For Li2O (antifluorite), the question is which biaxial strain in the (111) plane yields a volume per atom of 7.88 Å³, within 0.02 Å³. The answer is sought through PBEsol calculations performed with Quantum ESPRESSO. Results can be obtained at -1.2, 0, +1.2 and +2.4 %. Intermediate or additional settings are not available.

The search begins at 0 %, which gives 8.02 Å³. At this stage the result is too high. It is known that stretching a crystal usually gives it more volume. The search therefore moves to −1.2 %, where the value is 7.88 Å³. The target is thereby reached within the tolerance, which ends the search after a total of two runs.